## Finding the right biaxial strain in the (001) plane for the volume per atom of ScAlGaN3 (I4mm)

Our aim was to tune the biaxial strain in the (001) plane until the volume per atom of ScAlGaN3 (I4mm) came within 0.020 Å³ of 9.955 Å³. All runs were done in GPAW with revPBE. The runs were limited to -3, -2, -1 and 0 %, so no other settings were available to us.

At −1 %, the result is 10.079 Å³. So far the value is too high. We know that stretching a crystal usually gives it more volume, so the next step was −2 %, which gave 9.966 Å³. This is close enough to 9.955 Å³, and we are done after two runs.